This section searches 11 crystals that contain gallium for a density of 4.507 g/cm³, with a tolerance of 0.200 g/cm³. Each candidate is calculated in turn with PBE using GPAW 26.7.0.

The table below lists each candidate together with its mean atomic mass, which is known beforehand.

```
candidate,structure,mean atomic mass (u)
CsRb3Ga4S8,C2,57.79
TaGaSe4,Cmmm,94.43
GaTe,I4/mcm,98.66
Ga2CuAgSe4,I-4,78.34
Cs2GaTlBr3F3,R3m,83.66
Ti4TaAlGa4,C2/m,67.83
Hf4AlGa,P4/nbm,135.11
Al2Ga2SbAs3,P-4m2,67.49
ScTaGa2Si2,C2,70.25
Ga3AsP2,Cm,57.67
LiHfGa,P-6m2,85.05
```

Within crystals that contain gallium, earlier results link a higher mean atomic mass to a higher density in most cases. The candidates are chosen accordingly. First, LiHfGa is calculated, giving a density of 8.165 g/cm³. This result is too high, so the next candidate has a lower mean atomic mass: Ga3AsP2, with 57.67 u. It gives 4.323 g/cm³. This crystal fulfils the condition, which concludes the search.